The task here is to find the biaxial strain in the (001) plane at which the density of Sn4PbTe4Se (I4/mmm) comes to 7.204 g/cm³, within 0.020 g/cm³. We answer it by calculation with LDA in CP2K 2026.2. For this question the available settings are -1, 0, +1 and +2 %, and the answer must be drawn from among them.

Starting at 0 %, we find 7.079 g/cm³. The value so far is too low. Since stretching a crystal usually lowers its density, the next setting lies on the side that corrects this, and it is −1 %. It gives 7.215 g/cm³. This lies within the tolerance of the target, so the search ends after two runs.